## The strain normal to the plane of Cu3HgC (Pm-3m) as a function of the biaxial strain in the (001) plane

For Cu3HgC (Pm-3m), the strain normal to the plane depends on the biaxial strain in the (001) plane. The aim is a strain normal to the plane of 0.9 %, within 0.2 %. We calculate it with PBE in the unnamed plane-wave code. Calculations are available only at the following settings: -2.4, -1.2, +1.2 and +2.4 %.

At -2.4 %, the starting point, the value is 2.1 %. So far the result is too high. It is known that a crystal that is stretched in a plane usually gets thinner across it. The search therefore moves to -1.2 %. The value there is 1.0 %. This lies within the tolerance of the target, so the search ends.